Finding a crystal with a given maximum atomic spin moment among crystals that contain manganese

Which of 9 crystals that contain manganese has a maximum atomic spin moment of 4.41 μB, within 0.05 μB? The maximum atomic spin moment is calculated for one candidate at a time with PBE in CP2K 2026.2. From earlier calculations, the volume per atom of every candidate is already known:

```
candidate	volume per atom (Å³)
MnFe2Pt (I4/mmm)	13.5
Mn2TeO (P3m1)	20.0
MnAl (P4/mmm)	13.5
MnAuSn (half-Heusler)	21.9
MnH4Cl2O2 (C2/m)	14.0
MnCdTeSe (I-4m2)	31.0
MnPtAs (half-Heusler)	18.3
Mn2TeS (P-6m2)	20.2
Mn2TeS (R-3m)	20.4
```

Earlier results for crystals that contain manganese show that those with a larger volume per atom mostly have a larger maximum atomic spin moment. This rule guides the choice of the next candidate.

Starting with MnAl, we obtain 2.68 μB. This is too low, so the next candidate should have a larger volume per atom. We take MnAuSn, whose volume per atom is 21.9 Å³. It gives 4.44 μB. This crystal meets the target of 4.41 μB within the tolerance. The search ends here, after two runs.